The strain along [001] under uniaxial stress at which the mean nearest-neighbour distance of Mo (bcc) reaches 2.7237 Å, within 0.0010 Å, was determined by calculations with SG4 in VASP. Only -2.4, -1.2, 0, +1.2 and +2.4 % are available as settings for these runs.

A first run was made at 0 % and gave 2.7117 Å. The run so far gave a value that is too low, and stretching a crystal usually moves its atoms apart. This points towards +1.2 %, which was run next and gave 2.7174 Å. A straight line through the last two results gives about +2.5 % for the target. The nearest available setting is +2.4 %, which gave 2.7233 Å. The target of 2.7237 Å is met within the tolerance, so no further runs were needed.